Calculations with PET-OMat-S in UPET 0.3.1 are used to search 10 crystals that contain sodium for a bulk modulus of 23 GPa, within 2 GPa. One candidate is calculated at a time.

Earlier calculations provide the volume per atom for each candidate. These values are given in the following table.

```
candidate,structure,volume per atom (Å³)
Ba3NaP,P6_3/mmc,55.12
NaGaSe2,I-42d,27.66
NaAsSe2,R-3m,23.70
NaSc3HgSb2As2,Cmm2,30.51
Na4Cr4As3P,Pmm2,19.38
NaY2ScS4,C2/m,20.55
NaTiNCl,R3m,15.25
NaGe5,P-42_1m,21.66
Na2Pt,P6_3/mmc,21.66
NaFeS2O8,C2/m,13.05
```

The selection relies on a trend seen in earlier results for crystals that contain sodium: those with a larger volume per atom mostly have a lower bulk modulus.

For NaGe5, the first candidate, the calculated bulk modulus is 46 GPa.

Since the result exceeds the target, the next candidate should have a larger volume per atom. This is NaSc3HgSb2As2 (30.51 Å³), which gives 40 GPa.

With the result too high, a candidate with a larger volume per atom is selected, namely Ba3NaP at 55.12 Å³. It yields 10 GPa.

The search is closed without a match. Based on the results obtained and the rule used to guide the search, the desired crystal should have a volume per atom between 30.51 Å³ and 55.12 Å³, but none of the remaining candidates falls in that range. The closest result was that of Ba3NaP, at 10 GPa.